The question considered here is which thickness of a film with (11-20) faces gives AlBN2 (P3m1) a band gap of 2.3 eV, to within 0.1 eV. It is answered with PBEsol calculations carried out in Quantum ESPRESSO 7.5. The set of settings at which calculations were possible is limited to 4.3, 5.7, 7.1 and 8.6 Å.

The starting point is 4.3 Å, for which the calculation returns 1.8 eV. A value that is too low at an extreme setting leaves only one direction open. Accordingly, 7.1 Å was examined next, and it gave 2.5 eV. The target falls between the values found at 4.3 Å and 7.1 Å. An intermediate setting, 5.7 Å, is chosen next and gives 2.3 eV. With this result inside the tolerance, the search is complete after three runs.